The question is at which share of S replaced by O the lattice parameter a of BaS (rock salt) reaches 5.733 Å, within 0.040 Å. I approached it with LDA calculations in ABINIT. It should be said that the calculations are restricted to 0, 25, 50, 75 and 100 %.

At 0 %, the calculation gives 6.286 Å.

With the first run at the end of the available range giving a value that is too high, all remaining settings lie on one side of it. Of these, 50 % is tried next and gives 5.953 Å.

Drawing a straight line through the two most recent points puts the target near 83 %, so the next run is at 75 %, the closest setting available, and it yields 5.729 Å.

This meets the target within the tolerance. The search is complete after three runs.